**Searching crystals of four elements for a target minimum direct gap**

We searched 14 crystals of four elements for a minimum direct gap of 4.77 eV (tolerance 0.20 eV), calculating one candidate after another with HSE06@PBE in GPAW 26.7.0. Before the calculations, the structures were relaxed using PBEsol.

The table lists the known mean atomic mass of every candidate.

| candidate | structure | mean atomic mass (u) |
|---|---|---|
| Ba2LiReO6 | Fm-3m | 56 |
| YNbSN2 | P-6m2 | 48 |
| MgSnPbBr6 | P312 | 92 |
| LiNbSO2 | Cc | 33 |
| BaZr2SnO6 | Amm2 | 53 |
| Li6AsPO8 | P23 | 17 |
| RbNaCO3 | P3m1 | 28 |
| Li2GePbS4 | I-4 | 53 |
| Ga5InAs3P3 | Cm | 65 |
| LaAlAsP | Pmm2 | 68 |
| K3Li3AsP | R3m | 31 |
| Li2H2SeO5 | P2_1 | 17 |
| AlIn4As2P3 | Cm | 73 |
| RbNaPtI6 | F-43m | 118 |

The choice is guided by earlier results for crystals of four elements: in these, a higher mean atomic mass usually comes with a smaller minimum direct gap.

For LiNbSO2, the first candidate, the minimum direct gap is 2.03 eV. Too low. A lower mean atomic mass should help, so Li6AsPO8 (17 u) comes next, giving 6.38 eV. The last two results, taken on a straight line, point to a mean atomic mass near 23 u. Next is RbNaCO3, closest at 28 u. It gives 4.72 eV. So this is the one, and the search is complete after three runs.